Which of 12 crystals of space group C2/c has a mean nearest-neighbour distance of 2.0583 Å, within 0.0300 Å? The mean nearest-neighbour distance was calculated for one candidate at a time with PET-MAD-S 1.6+D3(BJ) in UPET.

For every candidate, the mean atomic mass is known beforehand and given below.

```
candidate  mean atomic mass (u)
AuSbS3                    82.98
Rb2KF3                    44.50
Ca3Ga2N4                  35.08
BiSbN2F2                  66.12
BiAsN2F2                  58.32
Ca3In2N4                  45.10
LaNbO4                    49.30
FeC5O5                    17.81
SnF4                      38.94
Ca3Al2N4                  25.58
YAuS3                     76.41
Al2SiO5                   20.26
```

The selection is guided by earlier results for crystals of space group C2/c: in these, a higher mean atomic mass mostly goes with a larger mean nearest-neighbour distance.

The first candidate is AuSbS3, whose mean nearest-neighbour distance comes out as 2.4326 Å.

The next candidate is BiAsN2F2, selected for its lower mean atomic mass of 58.32 u, since the previous value was too high. Its result is 1.8064 Å.

Linear estimate from the last two results: a mean atomic mass of about 68.24 u. The closest remaining candidate is BiSbN2F2, at 66.12 u. It gives 2.0743 Å.

This crystal meets the target within the tolerance and is the one sought.